The question here is at which strain along [111] under uniaxial stress the maximum zone-centre phonon frequency without LO shift of BeS (zinc blende) reaches 599 cm⁻¹, within 3 cm⁻¹. We'll answer it with PET-OMAD-S calculations in UPET 0.3.1. We can only run it at -3, -1.5, 0, +1.5 and +3 %, so those are the settings to pick from.

At 0 %, the result is 574 cm⁻¹. The value is below the target, but one run doesn't tell us which way to move. At -1.5 % we get 590 cm⁻¹. A linear estimate based on the last two runs says about -2.3 %. The nearest setting we have is -3 %, giving 605 cm⁻¹. We end up between -3 % and -1.5 %, two adjacent settings whose results straddle 599 cm⁻¹. Neither is close enough. If we pick the nearer, that's -3 % at 605 cm⁻¹, and a straight line between the two results crosses the target at around -2.4 %.